For KCu4S3 (P4/mmm), the question is which biaxial strain in the (001) plane brings the mean nearest-neighbour distance to 2.460 Å within 0.001 Å. Calculations with MACE-MPA-0 in MACE were used to find out. Only a fixed set of settings was available for the calculations, namely -2, -1, 0, +1 and +2 %, so the answer has to be one of these.

A first run was made at +2 %, and the result is 2.473 Å. It is known that stretching a crystal usually moves its atoms apart. As the result up to this point was too high, this pointed towards +1 %, which gave 2.466 Å. A linear estimate based on the last two runs gives about +0.1 %. The nearest available setting is 0 %, and there the result is 2.460 Å. With 2.460 Å at 0 %, the target is met, and three runs were needed altogether.